For AlN (rock salt), the mean nearest-neighbour distance should come to 2.29 Å, within 0.01 Å, and the task is to find the share of Al replaced by In that does this. Calculations are made with PET-MAD-S 1.6 in UPET. The calculations can be set up at 0, 25, 50, 75 and 100 %, and at no other settings.

At 50 % the result is 2.19 Å. That is too low. With one run it is not yet clear which way to go, so a second run is made at 100 %. It gives 2.33 Å.

A straight line through the last two runs reaches the target at about 86 %. The nearest available setting is 75 %, which gives 2.27 Å. The available settings do not allow a result within the tolerance of the target. The two neighbours 75 % and 100 % bracket the target of 2.29 Å, but both miss it. The better of them is 75 %, with 2.27 Å. Drawing a straight line between their results, the target is reached at about 83 %.